The uniaxial stress of AlAuSe2 (Pmn2_1) should come to 1.786 GPa, within 0.200 GPa. Calculations in UPET with PET-OMat-S+D3(BJ) show at which strain along [100] under uniaxial stress this happens. Runs are possible only at -2.4, -1.2, +1.2 and +2.4 %.

At +1.2 %, the first result is 0.862 GPa.

Because more stretching needs more tensile stress, a value that is too low calls for a step toward +2.4 %. That run yields 1.796 GPa.

The result is close enough to the target of 1.786 GPa. The search stops here.

Between the runs, an interpolation puts exactly 1.786 GPa at about +2.39 %.